**Searching crystals that contain nitrogen for a target band gap**

We calculate the band gap of 10 crystals that contain nitrogen one by one with r2SCAN in the unnamed plane-wave code until one reaches 3.9 eV within 0.2 eV. The table below collects the shortest interatomic distance of every candidate from earlier calculations.

| candidate | structure | shortest distance (Å) |
|---|---|---|
| NbN | rock salt | 2.21 |
| BN | zinc blende | 1.56 |
| GaN | wurtzite | 1.95 |
| YN | rock salt | 2.45 |
| TaN | P-6m2 | 2.23 |
| AlN | zinc blende | 1.89 |
| ZrN | rock salt | 2.29 |
| VN | rock salt | 2.05 |
| Li3N | P6/mmm | 1.93 |
| AsN | CsCl type | 2.45 |

Among crystals that contain nitrogen, a larger shortest interatomic distance mostly goes with a smaller band gap, according to earlier results. The search uses this to pick the next candidate.

1. We begin with TaN, which gives 0.0 eV.
2. The result is too low. A smaller shortest interatomic distance points to BN, with 1.56 Å, and the calculation gives 5.0 eV.
3. The value exceeds the target, so we move to AlN, whose shortest interatomic distance of 1.89 Å is larger. It gives 3.9 eV.

With this value within the tolerance, the search has found its crystal after three runs.